### The volume per atom of K3P (P6_3/mmc) and the biaxial strain in the (0001) plane needed to reach a given value

Using vdW-DF-cx in SIESTA, we search for the biaxial strain in the (0001) plane at which the volume per atom of K3P (P6_3/mmc) equals 36.1 Å³ to within 0.1 Å³. We should keep in mind that runs are possible only at 0, +1.2, +2.4 and +3.6 %.

The first run, at 0 %, gives 34.7 Å³. So far the result is too low. Physics tells us that stretching a crystal usually gives it more volume, and following that hint we move to +2.4 %, where the value comes out at 36.1 Å³. Since this is within the tolerance of the target, the search ends at this point.